**Finding the pressure that gives TiSi (Pnma) the wanted lattice parameter c**

To find at which pressure the lattice parameter c of TiSi (Pnma) comes to 4.9711 Å, within 0.0050 Å, we ran calculations with PET-OMat-S in UPET 0.3.1. Only the settings 0, 2.5, 5 and 7.5 GPa can be used for the calculations.

At 0 GPa, the first calculation gives 5.0073 Å.

So far the result is too high. It is known that pressure usually shortens the lattice parameters, and this points to 2.5 GPa as the next setting. That run gives 4.9823 Å.

Going the same way, further than before, the run at 7.5 GPa gives 4.9370 Å.

The target lies between the results at 2.5 GPa and 7.5 GPa, so the next run is at 5 GPa, between them. It gives 4.9589 Å.

Between 2.5 GPa and 5 GPa, two adjacent settings, the result passes through 4.9711 Å, yet neither setting lands within the tolerance. The closest result is 4.9823 Å, from 2.5 GPa. A linear estimate places 4.9711 Å at roughly 3.7 GPa.